We search 11 crystals that contain manganese for a maximum atomic spin moment of 3.740 μB within 0.080 μB, running RPBE in SIESTA on one candidate after another. The crystal structures come from an earlier relaxation with PBE. Earlier calculations supply the density of states near the Fermi level for every candidate. The table collects these values.

\begin{tabular}{lrr}
\hline
candidate & structure & DOS within 0.2 eV of the Fermi level (states/eV per atom) \\
\hline
YMnAs2 & P4/nmm & 0.456 \\
MnSi & P2\_13 & 0.608 \\
Sc2MnFeO6 & R3 & 0.368 \\
MnZnPd2 & Pmmm & 0.305 \\
MnNi2Sn & Heusler & 0.611 \\
Sc2Mn2N3Cl3 & P-6m2 & 0.168 \\
MnCo2Ni & Pmm2 & 1.394 \\
La2Mn2N3Cl3 & P-6m2 & 0.180 \\
MnFeNi6 & P4/mmm & 0.674 \\
CaMnSi & P4/nmm & 0.692 \\
MnFePt2 & I-4m2 & 0.630 \\
\hline
\end{tabular}

For crystals that contain manganese, earlier results link a higher density of states near the Fermi level to a smaller maximum atomic spin moment in most cases, and the search follows this trend. First, Sc2Mn2N3Cl3 yields 3.997 μB. That is too high, so the next candidate has a higher density of states near the Fermi level: MnZnPd2, at 0.305 states/eV per atom. It gives 4.115 μB. The value for MnZnPd2 goes the wrong way despite its density of states near the Fermi level. The rule of thumb has limits, and the search carries on. To bring the value down, we pick a crystal with a higher density of states near the Fermi level, YMnAs2 at 0.456 states/eV per atom. It gives 2.072 μB. A linear estimate places the target at about 0.333 states/eV per atom in density of states near the Fermi level, so we run Sc2MnFeO6, whose density of states near the Fermi level of 0.368 states/eV per atom is nearest. The result is 3.691 μB. The result lies within the tolerance, so this is the crystal we look for, found after four runs.